**Finding the strain along [010] under uniaxial stress at which MnFe2Ni7Pd2 (Pmm2) reaches a target transverse strain**

For MnFe2Ni7Pd2 (Pmm2), the strain along [010] under uniaxial stress is sought at which the transverse strain comes to -0.33 %, with a tolerance of 0.06 %. Each run is a SevenNet-l3i5 calculation in SevenNet. Calculations are available only at -1.6, -0.8, +0.8 and +1.6 %.

The search starts at +1.6 %, where the result is -0.59 %. So far the value is too low. It is known that a crystal that is stretched in one direction usually shrinks across it. The next run accordingly used -0.8 % and obtained 0.31 %. A linear estimate from the last two runs places the target near +0.91 %. The closest setting that can be used is +0.8 %, and it yields -0.30 %. With this result inside the tolerance, the search is complete.